The share of As replaced by P at which the formation energy of Al3Ga2InAs6 (Cm) reaches -0.3996 eV/atom, within 0.0050 eV/atom, was sought by calculations at the PBEsol level with VASP. No runs can be carried out except at 0, 16.7, 66.7, 83.3 and 100 %.

At 0 %, a value of -0.3349 eV/atom was obtained in the first run.

A value above the target was obtained in the first run, which used a setting at one end of the range. The search is therefore continued on the one remaining side, with 16.7 %. The result is -0.3500 eV/atom.

Drawing a straight line through the last two points yields about 72 % for the target. The next run was therefore performed at 66.7 %, giving -0.4007 eV/atom.

The tolerance is met, and the search is concluded with three runs in total.